Calculations with VASP, using DD-RSH-CAM, are performed candidate by candidate in order to find which of 10 crystals that contain silver has a band gap of 3.13 eV, within 0.07 eV. The calculations start from structures that had been relaxed with r2SCAN. For each candidate, the mean atomic mass is available beforehand, as shown below.

```
candidate,structure,mean atomic mass (u)
Zn2AlAgSe2S2,Fmm2,61
Zn2AlAgSeS3,Cm,55
AlAgSe2,I-42d,73
AgGaS2,P3m1,60
Zn2AlAgS4,I-42m,49
AlAgSe2,P-4m2,73
Zn2AlAgSe4,I-42m,73
AlGaAg2S4,I-4,55
CuAg2PS4,I-4,55
ZnAgF3,cubic perovskite,46
```

Earlier results for crystals that contain silver show that those with a higher mean atomic mass mostly have a smaller band gap, and this guides the choice of candidate.

For Zn2AlAgSe4, the first crystal calculated, the band gap is 2.74 eV. As the result falls short of the target, the next candidate should have a lower mean atomic mass. Zn2AlAgSe2S2, with 61 u, yields 3.13 eV. The result agrees with the target of 3.13 eV to within the tolerance, so this crystal is the one required.